# Screening of crystals that contain tin for a specified mean nearest-neighbour distance

The question is which of 14 crystals that contain tin has a mean nearest-neighbour distance of 2.1965 Å, within 0.0400 Å. The mean nearest-neighbour distance is calculated with SevenNet-0 in SevenNet, one candidate at a time.

The following table lists the candidates with their previously known mean atomic masses.

| candidate | structure | mean atomic mass (u) |
|---|---|---|
| Zn3Pt3Sn2 | Pm | 127.35 |
| CuAu2Sn | Heusler | 144.05 |
| MgZnSn2As4 | I-4 | 78.35 |
| SnC | zinc blende | 65.36 |
| Zn3AlAg3Sn | Pm | 83.18 |
| Cd4SiSnO8 | C2/m | 51.74 |
| MgSnO2 | R-3m | 43.75 |
| HfSnSe4 | R-3m | 102.18 |
| Ge3Sn3N8 | Cc | 49.01 |
| SnSiO4 | P321 | 35.13 |
| CuAgSn2 | P3m1 | 102.21 |
| Ba3Al2SnO8 | Cm | 50.90 |
| MnCoSn | P6_3/mmc | 77.53 |
| Mg5SnO6 | C2/m | 28.02 |

The choice was guided by earlier results for crystals that contain tin, in which a higher mean atomic mass usually accompanied a larger mean nearest-neighbour distance. Starting with Zn3AlAg3Sn, the calculation gives a mean nearest-neighbour distance of 2.7245 Å. The result lies above the target, and the search moves to a lower mean atomic mass. For SnSiO4 (35.13 u) the calculation yields 1.7583 Å. According to a linear estimate, the target corresponds to a mean atomic mass of about 56.92 u. The candidate closest to this among those left is Cd4SiSnO8 (51.74 u), with a result of 1.9990 Å. A linear estimate from the two latest results places the target near a mean atomic mass of 65.37 u. The nearest remaining crystal is SnC (65.36 u), which yields 2.2022 Å. Its result meets the target of 2.1965 Å within the tolerance, which identifies it as the crystal sought.